The question is which of 13 crystals that contain tungsten has a mean nearest-neighbour distance of 1.83 Å, within 0.03 Å. The mean nearest-neighbour distance is calculated with optB88-vdW in CP2K 2026.2, one candidate at a time. The table below gives the known mean atomic mass of every candidate.

```
candidate   structure  mean atomic mass (u)
TaNbW2Se8        Pmm2                   106
WMoBr4O4           Pm                    66
Nb4W5           P-3m1                   143
Ti3VWSi3       P6_322                    58
TaWMo            P3m1                   154
WMo3Se8          Pmm2                    92
TaWTe2Se2        P3m1                   130
WMo3           P4/mmm                   118
TiWTe2S2        P-6m2                    92
Li2W2O7           P-1                    45
TaNbWMoSe8       Pmm2                    99
VWSi3Ge            Cm                    65
NbWS4           P-6m2                    67
```

Earlier results for crystals that contain tungsten show that those with a higher mean atomic mass mostly have a larger mean nearest-neighbour distance, and this trend guided the choice.

The first candidate is Ti3VWSi3, whose mean nearest-neighbour distance comes out as 2.54 Å. The value being too high, the search turns to Li2W2O7, which has a lower mean atomic mass (45 u). Its calculated value is 1.84 Å. Its result meets the target of 1.83 Å within the tolerance, which identifies it as the crystal sought.